**The biaxial strain in the (010) plane at which AlInB2N4 (Pm) reaches a target volume per atom**

The question was at which biaxial strain in the (010) plane the volume per atom of AlInB2N4 (Pm) comes to 10.617 Å³, within 0.030 Å³. We answered it with r2SCAN calculations in VASP. The calculations are limited to 0, +1, +2 and +3 %.

The initial run at 0 % resulted in 10.256 Å³. So far the result is too low. It is known that stretching a crystal usually gives it more volume. The search therefore moves to +2 %. There the value is 10.620 Å³. This meets the tolerance. In total, the search required two runs. Between the runs, the value of 10.617 Å³ would be reached at roughly +1.98 %.